The aim here is to find the biaxial strain in the (001) plane at which the mean nearest-neighbour distance of AlIn4Sb3P2 (Imm2) reaches 2.641 Å within 0.001 Å, using PBEsol calculations in VASP. Runs are available at -1, -0.5, 0, +0.5 and +1 % and at no other settings, which means the setting in question can only be one of these.

At 0 %, the first value obtained is 2.649 Å.

It is known that stretching a crystal usually moves its atoms apart. With the current value too high, this pointed the search toward -1 %, and the run there gave 2.641 Å.

The result is within the tolerance of the target, which concludes the search.